### Screening of crystals of space group P3m1 that contain nitrogen for a target formation energy

PBE calculations in VASP are used to identify, among 16 crystals of space group P3m1 that contain nitrogen, a crystal whose formation energy equals −1.08 eV/atom within 0.05 eV/atom. One candidate is calculated at a time. Below, the candidates are given with the volume per atom known from earlier calculations.

```
candidate,volume per atom (Å³)
AlMoN2,11.3
In2AsN,22.3
TiHgN2,14.7
ScAlGa4N6,12.1
TiHgSbN,24.5
Al2Ga2PN3,13.2
Ta2W3MoN6,12.3
Nb2CN,13.7
GaIn5N6,15.4
Y2Al3BN6,12.3
NbRuCN,10.8
Al3B3PN5,9.4
Y3Sc2AlN6,12.6
Al2GaN3,11.0
V2WCN2,9.4
Ga6Sb2P3N,22.2
```

For crystals of space group P3m1 that contain nitrogen, it is known from earlier results that the formation energy is mostly higher where the volume per atom is larger. This relation is applied when candidates are chosen.

1. Calculation of the first candidate, Y2Al3BN6, gives −0.95 eV/atom.
2. As the result is too high, Al2GaN3 is calculated next, its volume per atom of 11.0 Å³ being smaller. It yields −1.09 eV/atom.

This crystal is therefore the one sought, and the search was ended after two runs.